We searched 10 crystals that contain tungsten for a crystal whose formation energy equals −0.7523 eV/atom to within 0.0200 eV/atom, calculating one candidate at a time with PBE+D3(BJ) in VASP 6.6.1. The table below gives the mean nearest-neighbour distance for each candidate, as obtained in previous calculations.

```json
[
  {"candidate": "HfWSeS3 (P3m1)", "mean nearest-neighbour distance (Å)": 2.50},
  {"candidate": "WMoSe4 (Pmmn)", "mean nearest-neighbour distance (Å)": 2.53},
  {"candidate": "TiWMo2Se8 (P-6m2)", "mean nearest-neighbour distance (Å)": 2.53},
  {"candidate": "VW3Se4S4 (P3m1)", "mean nearest-neighbour distance (Å)": 2.43},
  {"candidate": "W2Te3Se (P3m1)", "mean nearest-neighbour distance (Å)": 2.66},
  {"candidate": "WSeS (P-6m2)", "mean nearest-neighbour distance (Å)": 2.47},
  {"candidate": "TaWS4 (P-6m2)", "mean nearest-neighbour distance (Å)": 2.44},
  {"candidate": "WMoO4 (Cm)", "mean nearest-neighbour distance (Å)": 2.04},
  {"candidate": "W2TeSe3 (Pmc2_1)", "mean nearest-neighbour distance (Å)": 2.57},
  {"candidate": "W2TeS3 (Imm2)", "mean nearest-neighbour distance (Å)": 2.46}
]
```

Candidates were selected using the trend found earlier for crystals that contain tungsten: a larger mean nearest-neighbour distance mostly came with a higher formation energy. The first candidate was WMoSe4, for which the formation energy came out as −0.6179 eV/atom. The next candidate, WSeS, was chosen for its smaller mean nearest-neighbour distance of 2.47 Å, because the previous value was too high. It gave −0.7388 eV/atom. This crystal met the requirement, and the search ended after two runs.